For 10 boron-doped crystals, the question is which one has a substitution energy of -0.8 eV, give or take 0.1 eV. The substitution energy of each candidate is calculated in turn with LDA in the unnamed code. Each candidate's distance to the site's neighbours comes from earlier calculations and is shown in the following table.

| candidate | crystal structure | defect | mean distance to neighbours (Å) |
|---|---|---|---|
| SiSn | Cm | B-doped, cell of 32 atoms | 2.24 |
| Ti4VCrC4 | C2/m | B-doped, cell of 30 atoms | 2.09 |
| Al5Ag | P2/m | B-doped, cell of 36 atoms | 2.78 |
| Ti5WC6 | C2/m | B-doped, cell of 36 atoms | 2.17 |
| TiWC2 | R-3m | B-doped, cell of 52 atoms | 2.17 |
| Hf4CN2 | I4/mmm | B-doped, cell of 35 atoms | 2.30 |
| HfTa2C3 | Immm | B-doped, −1.5% biaxial strain in the (001) plane, cell of 30 atoms | 2.24 |
| TaCr3CN3 | P3m1 | B-doped, cell of 32 atoms | 2.16 |
| Si4Ge3C | Cm | B-doped, cell of 32 atoms | 2.07 |
| Nb2CN | P-6m2 | B-doped, cell of 48 atoms | 2.24 |

For boron-doped crystals, earlier results suggest that the substitution energy is mostly higher where the distance to the site's neighbours is larger. Candidates are chosen with this in mind. The first candidate is B-doped TaCr3CN3, and its substitution energy comes out as 0.6 eV. Too high. The search turns to B-doped Si4Ge3C, whose distance to the site's neighbours of 2.07 Å is smaller, and finds -0.8 eV. This is the crystal that was looked for, so the search ends here.